We search 9 films with (100) faces for an ionisation energy of 5.15 eV, within 0.10 eV, calculating one candidate at a time with HSE06@PBE in GPAW 26.7.0. The geometries were taken from an earlier relaxation with PBEsol. Values of the band gap for all candidates were available from earlier calculations and are collected below.

\begin{tabular}{lrrr}
\hline
candidate & crystal structure & film & band gap (eV) \\
\hline
BaSrH2Cl2(100) & – & 9 Å, Sr at the surface & 5.129 \\
Ga3AsP2(100) & I-4m2 & 5.8 Å & 0.852 \\
Al2Ga2AsP2Cl3(100) & – & 10 Å, As at the surface & 2.023 \\
MgSiO3(100) & – & 10 Å, Si at the surface & 5.016 \\
IrSbTe(100) & Pca2\_1 & 16.0 Å & 0.713 \\
SiO2(100) & P4\_12\_12 & 10.1 Å & 4.195 \\
Na2MgCl4(100) & Pbam & 6.9 Å & 5.308 \\
BaZrS3(100) & Pnma & 10.6 Å & 2.105 \\
Si3Ge(100) & Pmn2\_1 & 5.8 Å, H-capped & 2.143 \\
\hline
\end{tabular}

Since earlier results for films with (100) faces mostly pair a larger band gap with a higher ionisation energy, the candidates are chosen accordingly.

We start with MgSiO3(100), which gives 7.89 eV.

Being above the target, this calls for a smaller band gap. IrSbTe(100), at 0.713 eV, gives 5.16 eV.

The crystal matches the target value 5.15 eV within the tolerance, which ends the search.